For Al2SbAs (P-4m2), the aim is a uniaxial stress of -1.239 GPa, within 0.100 GPa. The question is what strain along [110] under uniaxial stress gets there, and PBEsol calculations in Quantum ESPRESSO answer it. The search is confined to -2, -1, +1 and +2 %, as these are the only settings at which runs can be made.

At +2 %, the starting point, the result is 1.295 GPa. It is well established that more stretching needs more tensile stress. Given that the current value is too high, +1 % is the natural next choice, and it yields 0.634 GPa. The last two points, joined by a straight line, suggest about -1.8 %. Taking the nearest setting, -2 %, the result is -1.186 GPa. Close enough: the search is complete.